## Control of the band gap of GaInN2 (P3m1) by way of the biaxial strain in the (10-10) plane

The aim is to find the biaxial strain in the (10-10) plane at which GaInN2 (P3m1) has a band gap of 1.02 eV, to within 0.02 eV. Each run uses HSE06@PBE in GPAW. The crystal structures were relaxed beforehand with PBEsol. No setting other than -1, 0, +1 and +2 % is available for a run.

The search begins at +1 %, which gives 1.21 eV. This is too high, and one run does not show which direction to take. A second run at -1 % gives 1.39 eV.

The result went the wrong way, so the next setting, +2 %, lies on the other side. It gives 1.03 eV. The target was 1.02 eV. This result is within the tolerance, so no further run is needed.